On the pressure required for a prescribed mean nearest-neighbour distance of SnO2 (rutile)

At which pressure does the mean nearest-neighbour distance of SnO2 (rutile) come to 2.029 Å, within 0.001 Å? This is determined from rigid-ion Morse calculations carried out in LAMMPS. Calculations can be carried out only at 0, 1.5, 3 and 6 GPa.

At 0 GPa, the first calculation yields 2.039 Å. The current value is too high. It is known that pressure usually brings the atoms closer together. The search therefore moves to 3 GPa, which yields 2.028 Å.

Since this is within the tolerance, the search terminates here, having required two runs. From interpolation between the calculated points, a value of exactly 2.029 Å corresponds to about 2.73 GPa.